Determination of the biaxial strain in the (0001) plane that gives AlInO3 (R-3c) a specified band gap

The search concerns AlInO3 (R-3c) and asks which biaxial strain in the (0001) plane brings its band gap to 1.827 eV, within 0.020 eV. The answer is obtained from PBE calculations in VASP. Calculations are available only at -1, 0, +1 and +2 %.

Starting at 0 %, the calculation gives 1.970 eV. The value is higher than the target. To establish which way to proceed, a second calculation is performed at +1 %, which yields 1.837 eV. This satisfies the tolerance. The search therefore ends, having required two runs in total.